The question is which share of As replaced by P gives ZnInAsTe (R3m) a volume per atom of 27.611 Å³, within 0.080 Å³. It was answered by calculations with PBEsol in the unnamed plane-wave code. Bear in mind that we can only look at 0, 33.3, 66.7 and 100 %, since those are the settings for which runs can be done here.

The search begins at 100 %, which gives 26.593 Å³. The first run sat at one end of the available settings and its value came out too low. That leaves only the settings on one side, so the next run uses 33.3 %, which gives 27.600 Å³. The search is finished: the result lies within the tolerance, reached in two runs.